### Finding the thickness of a film with (010) faces that gives OsP2 (Pnnm) a chosen minimum direct gap

The aim is to set the thickness of a film with (010) faces so that OsP2 (Pnnm) reaches a minimum direct gap of 0.933 eV, to within 0.003 eV. Calculations with LAK in VASP are used for this. Before these calculations, each crystal structure had been relaxed with r2SCAN. Only a fixed set of settings is allowed: 5.9, 8.8, 11.8 and 14.7 Å.

A first calculation at 5.9 Å gives 0.779 eV. Starting at an extreme setting gave a value that was too low. Only one direction is now open. The next run uses 8.8 Å and returns 0.898 eV. That step went the right way but not far enough. We go further, to 14.7 Å. This gives 0.934 eV. The target is met, so the search finishes.